The strain along [001] under uniaxial stress is sought at which the volume per atom of Ti3VO8 (P-4m2) comes to 11.44 Å³ (tolerance 0.01 Å³). Method: PBE in VASP. Only the settings -1.6, -0.8, 0, +0.8 and +1.6 % are available for runs.

The first run, at 0 %, gives 11.51 Å³.
Value too high. Since stretching a crystal usually gives it more volume, next: -1.6 %, giving 11.43 Å³.
The target of 11.44 Å³ is met within the tolerance, and the search stops here.
Between the runs, an interpolation puts exactly 11.44 Å³ at about -1.400 %.